How the minimum direct gap of AlInO3 (R32) depends on biaxial strain in the (10-10) plane

The target is a minimum direct gap of 4.461 eV for AlInO3 (R32), within 0.020 eV. I varied the biaxial strain in the (10-10) plane and calculated each setting with HSE06@PBE in GPAW. The geometries come from an earlier relaxation with PBEsol. That is not the method behind the values here. The runs are limited to -2, -1, 0, +1 and +2 %.

The first run, at 0 %, gives 4.564 eV. That is too high. One run doesn't show which way to go, so I made a second one at +2 %. It gives 4.317 eV. From the last two runs, a linear estimate gives about +0.8 %. The closest available choice is +1 %. The result there is 4.452 eV. This one is within the tolerance. The search is finished.